We look for a crystal with a minimum direct gap of 4.715 eV within 0.200 eV among 16 crystals that contain silver. Each candidate gets its own G0W0@PBE calculation in VASP 6.6.1. Before these calculations, PBE relaxes the crystal structures.

The table below lists the known mean atomic mass of each candidate.

```
candidate                  mean atomic mass (u)
GaAgO2 (P6_3/mmc)                         52.40
LiAgF2 (P6_3/mmc)                         38.20
AgHF2 (R-3m)                              36.72
CsAgF2 (P4/mmm)                           69.69
ZrAlAg2BO6 (R3m)                          40.07
Ag3SI (R3)                                96.51
LiAgCl2 (P4/mmm)                          46.43
LaAgSO (P3m1)                             73.71
AlAgO2 (R3m)                              41.71
LiTa2AgO6 (Cmmm)                          57.27
TaAgO3 (cubic perovskite)                 67.36
MgAgF3 (cubic perovskite)                 37.83
Ag2PtF6 (P-3m1)                           58.31
AlAgO2 (R-3m)                             41.71
YAgSe2 (P3m1)                             88.68
AgI (rock salt)                          117.39
```

Earlier results for crystals that contain silver show that those with a higher mean atomic mass mostly have a smaller minimum direct gap. We use this to guide the choice. We start with GaAgO2, which gives 2.805 eV. Since the value is too low, we choose AgHF2, with a lower mean atomic mass of 36.72 u, and obtain 4.803 eV. This meets the target 4.715 eV, so this crystal is the one we look for. The search ends after two runs.